The search covers 10 films with (111) faces that contain indium, looking for a work function of 3.857 eV with a tolerance of 0.040 eV. Each candidate is calculated separately with PBE in Quantum ESPRESSO 7.5. For each candidate, the mean nearest-neighbour distance is known from earlier calculations and appears in the following table.

| candidate | crystal structure | film | mean nearest-neighbour distance (Å) |
|---|---|---|---|
| LaIn3(111) | Cu3Au type | 8.3 Å | 3.2942 |
| In2Pt(111) | antifluorite | 14.9 Å | 2.7925 |
| In(111) | – | 8 Å, In at the surface | 3.1684 |
| La9Al2In(111) | – | 9 Å, Al at the surface | 3.3836 |
| Ti2In5(111) | – | 8 Å, Ti at the surface | 2.9842 |
| InMo6(111) | – | 13 Å, In at the surface | 2.6691 |
| La3In(111) | – | 9 Å, In at the surface | 3.4432 |
| Al3In2(111) | – | 12 Å, In at the surface | 2.8582 |
| Nb2In5(111) | – | 8 Å, Nb at the surface | 2.9434 |
| In5Au2(111) | – | 8 Å, Au at the surface | 2.9966 |

Within films with (111) faces that contain indium, those with a larger mean nearest-neighbour distance have mostly shown a smaller work function in earlier results, and the selection follows this rule.

1. First, LaIn3(111) is calculated, giving a work function of 3.559 eV.
2. This is too low, so a crystal with a smaller mean nearest-neighbour distance is next: In5Au2(111), with 2.9966 Å. It gives 4.004 eV.
3. A straight line through the last two results puts the target at a mean nearest-neighbour distance of about 3.0949 Å. Of the remaining candidates, In(111) comes nearest with 3.1684 Å and gives 3.830 eV.

The search therefore ends here, with this crystal as the one sought.